Aim: among 11 crystals that contain gallium, find one with a density of 7.00 g/cm³, within 0.20 g/cm³. Candidates are calculated one by one with r2SCAN in the unnamed code. Candidates with their known mean atomic mass:

| candidate | structure | mean atomic mass (u) |
|---|---|---|
| Ga2InCuTe4 | I-42m | 104 |
| GaAg3 | R-3m | 98 |
| Ga3Pt2 | P-3m1 | 120 |
| Al4Ga2In2As5N3 | Pm | 56 |
| Al2GaBSb2As2 | Cm | 66 |
| AlGa4P5 | I-4m2 | 46 |
| YSc4GaN6 | Cmmm | 35 |
| GaAlSb2 | P-4m2 | 85 |
| Zr2Ga | I4/mcm | 84 |
| TiGa2 | I4/mmm | 62 |
| Ga3Fe | P4_2/mnm | 66 |

Earlier results for crystals that contain gallium show that a higher mean atomic mass mostly goes with a higher density. This guides the choice of the next candidate.

Starting with Al4Ga2In2As5N3, the density comes out as 4.97 g/cm³.

Since the value is below the target, Zr2Ga follows, with its higher mean atomic mass of 84 u. It gives 6.86 g/cm³.

The target was 7.00 g/cm³, and this crystal meets it. Search stopped after two runs.